Among 10 crystals of two elements, the aim is to find one with a bulk modulus of 186 GPa, within 10 GPa, calculating one candidate at a time with PBEsol in the unnamed code. Listed in the following table is the shortest interatomic distance of each candidate, as obtained in earlier calculations.

| candidate | shortest distance (Å) |
|---|---|
| Li2S (antifluorite) | 2.449 |
| ScAs (rock salt) | 2.705 |
| Ta2N (P-3m1) | 2.145 |
| CoGe (P2_13) | 2.359 |
| W2C (P-3m1) | 2.101 |
| Nb4N3 (I4/mmm) | 2.146 |
| TaC (rock salt) | 2.220 |
| K2Se (antifluorite) | 3.295 |
| NbN (rock salt) | 2.190 |
| TiSi2 (Fddd) | 2.517 |

For crystals of two elements, earlier results indicate that a larger shortest interatomic distance usually comes with a lower bulk modulus. The search uses this as a guide.

For TiSi2, the first candidate, the bulk modulus comes out as 152 GPa. Next comes Li2S, chosen for its smaller shortest interatomic distance of 2.449 Å because the last result was too low, and it yields 42 GPa. Contrary to expectation, the value for Li2S moves away from the target. Clearly shortest interatomic distance is not the only factor, and the search continues. To bring the value up, the next candidate is W2C, whose shortest interatomic distance is smaller at 2.101 Å. The result is 333 GPa. A straight line through the last two results puts the target at a shortest interatomic distance of about 2.277 Å. Of the candidates left, TaC comes nearest at 2.220 Å, and it gives 344 GPa. With TaC, the result departs from the target rather than approaching it, so shortest interatomic distance does not account for everything. The search proceeds. To bring the value down, the next candidate is CoGe, whose shortest interatomic distance is larger at 2.359 Å. The result is 184 GPa. Here the tolerance is met, and this crystal is the one that was looked for.